The goal is to find the biaxial strain in the (0001) plane at which the strain normal to the plane of Cd4Te3Se (P3m1) comes to -0.65 %, give or take 0.20 %. The tool for this is PBE, run in VASP 6.6.1. The calculations could be run only at -2, -1, +1 and +2 %.

We start at +2 %. The result is -1.50 %.

A known effect guides the next step: a crystal that is stretched in a plane usually gets thinner across it. The value so far is too low. So the search moves to -1 %. That run gives 0.77 %.

A straight line through the last two runs reaches the target at about +0.9 %. The nearest available setting is +1 %, which gives -0.76 %.

This result is close enough to the target of -0.65 %. The search is over after three runs.

All of the calculations described so far appear below. They are listed in the order they were run.

```
strain (%)	normal strain (%)
2	-1.50
-1	0.77
1	-0.76
```